Goal: a volume per atom of 28.02 Å³ for Cs2LiYCl6 (Fm-3m), within 0.30 Å³, by choice of pressure. The runs are done with PBE in Quantum ESPRESSO 7.5. The choice of settings is limited to 0, 1.5, 3 and 6 GPa.

The search begins at 0 GPa, with a result of 29.88 Å³.

The value so far is too high. Since pressure lowers the volume per atom, the next run uses 3 GPa. It gives 26.67 Å³.

Fitting a straight line to the last two results puts the target near 1.7 GPa. The run at 1.5 GPa, the nearest setting, gives 28.00 Å³.

The deviation from the target of 28.02 Å³ is within the tolerance, so no further runs are needed.